We want to find the biaxial strain in the (010) plane that brings the mean nearest-neighbour distance of Nb2CN (Imm2) to 2.2280 Å, within 0.0030 Å. The mean nearest-neighbour distance is calculated with PBE, using Quantum ESPRESSO. Calculations can be run only at the following settings: -1.5, 0, +1.5 and +3 %.

Starting at +1.5 %, the calculation gives 2.2453 Å. The value so far is too high. Since stretching a crystal usually moves its atoms apart, the next run moves to -1.5 %, which gives 2.2197 Å. A linear estimate from the last two runs puts the target at about -0.5 %. We run the nearest available setting, 0 %, and get 2.2326 Å. Since -1.5 % and 0 % are adjacent settings and their results enclose 2.2280 Å without meeting the tolerance, no setting satisfies the search. The nearest result, 2.2326 Å, belongs to 0 %. Linear interpolation between the two results suggests about -0.5 % for 2.2280 Å.

The table below lists every run described above, in the order in which they were carried out.

```
strain (%)  mean nearest-neighbour distance (Å)
1.5                                      2.2453
-1.5                                     2.2197
0                                        2.2326
```